Which of the crystals of space group Amm2 has the band gap we want

The task is to find, among 8 crystals of space group Amm2, a crystal with a band gap of 0.981 eV, to within 0.040 eV, calculating one candidate at a time with PBE+D3(BJ) in GPAW 26.7.0. The crystal structures were relaxed beforehand with PBE, and these calculations start from those structures.

Here is the mean atomic mass for each candidate, known before we start:

| candidate | mean atomic mass (u) |
|---|---|
| AlIn3Sb4 | 107.31 |
| MgZn3O4 | 35.56 |
| Al3InSb4 | 85.35 |
| GaIn3As3P | 83.74 |
| AlIn3P4 | 61.92 |
| In3BiAs3P | 101.15 |
| In4AsP3 | 78.39 |
| AlIn3As4 | 83.89 |

Among earlier results for crystals of space group Amm2, those with a higher mean atomic mass mostly have a smaller band gap, so that is what guides the choice here.

1. Our first pick is In4AsP3. It comes out at 0.149 eV.
2. The value is too low. The next choice is therefore MgZn3O4, which has a lower mean atomic mass of 35.56 u, and its result is 1.273 eV.
3. The result is too high, so a crystal with a higher mean atomic mass comes next: AlIn3P4, with a mean atomic mass of 61.92 u. It gives 0.931 eV.

We were aiming for 0.981 eV, and combining everything computed so far with the rule we searched by, the wanted crystal should have a mean atomic mass between 35.56 u and 61.92 u. The trouble is that no untried candidate lies in that range. Across three runs, the closest value was 0.931 eV, for AlIn3P4.